At what pressure does the mean nearest-neighbour distance of ZnTe (P6_422) come to 2.641 Å, within a tolerance of 0.005 Å? This is settled by calculations at the HSE06 level in VASP. Calculations are, however, available only at 0, 2, 4, 6 and 8 GPa, so the answer must be drawn from these settings alone.

The first run, at 0 GPa, gives 2.697 Å.

It is known that pressure usually brings the atoms closer together. As the result obtained so far is too high, the search moves accordingly to 2 GPa, where the value is 2.666 Å.

A linear estimate from the last two points places the target near 3.6 GPa, so the next run is at 4 GPa, the closest setting available. It gives 2.640 Å.

With the target met to within the tolerance, nothing further is required.